## Searching among crystals of space group Cmcm for a chosen density

The target is a density of 2.18 g/cm³, with a tolerance of 0.40 g/cm³, and the candidates are 12 crystals of space group Cmcm. Their density is calculated one by one with PBEsol in the unnamed code.

The mean atomic mass of every candidate is already known and is listed in the following table.

| candidate | mean atomic mass (u) |
|---|---|
| MgSi | 26.20 |
| H6C2SO2 | 8.56 |
| Nb3N5 | 43.59 |
| Sr | 87.62 |
| PbSe | 143.09 |
| ScSi | 36.52 |
| ZrTlCuSe3 | 99.34 |
| NiGe | 65.66 |
| Na | 22.99 |
| Tl | 204.38 |
| HfN | 96.25 |
| VSi2 | 35.70 |

Earlier results suggest a useful rule for crystals of space group Cmcm: where the mean atomic mass is higher, the density is mostly higher as well. The search followed this rule in choosing candidates.

1. The search begins with Nb3N5, for which the calculation gives 5.72 g/cm³.
2. As this is above the target, the next candidate is H6C2SO2, whose mean atomic mass of 8.56 u is lower. Its calculation yields 1.44 g/cm³.
3. A straight line through the last two results puts the target at a mean atomic mass of about 14.62 u. Of the remaining candidates, Na comes nearest, with 22.99 u, and it gives 1.05 g/cm³.
4. Against the rule of thumb, Na lies further from the target than the previous candidate. Evidently the mean atomic mass is not all that counts, and further candidates are considered. With the result too low, ScSi is chosen next for its higher mean atomic mass of 36.52 u. It gives 3.44 g/cm³.
5. A linear estimate from the two most recent results places the target near a mean atomic mass of 29.39 u. Among the crystals left, MgSi, with 26.20 u, is closest and yields 2.35 g/cm³.

Since this lies within the tolerance, the crystal in question is the one sought, and the search stops after five runs.